Calculations with r2SCAN in VASP are used to find the biaxial strain in the (10-10) plane at which the volume per atom of MoP (WC type) comes to 14.079 Å³, to within 0.040 Å³. Calculations are available only at -2, -1, 0, +1 and +2 %.

At +2 %, the starting point, the calculation gives 14.790 Å³. Stretching a crystal usually gives it more volume, as is known. As the value so far is too high, the search continues with 0 %, which produces 14.428 Å³. A straight line through the last two runs reaches the target at about -1.9 %. The nearest available setting lies at -2 %, where the result is 14.081 Å³. This lies within the tolerance, and no further runs are required.